The question is which share of N replaced by C brings the density of states near the Fermi level of HfN (rock salt) to 0.257 states/eV per atom within 0.008 states/eV per atom. I calculate this with PBE in VASP. I can give results for 0, 33.3, 66.7 and 100 % only, since these are the settings at which runs are possible.

I start at 0 %, which gives 0.304 states/eV per atom. At the extreme setting used first, the computed value is too high. The remaining settings lie on a single side, and 66.7 % is taken next. It gives 0.182 states/eV per atom.

The last two runs, joined by a straight line, point to about 26 %. I take 33.3 % as the nearest setting and obtain 0.254 states/eV per atom. This result is within the tolerance, which ends the search after three runs.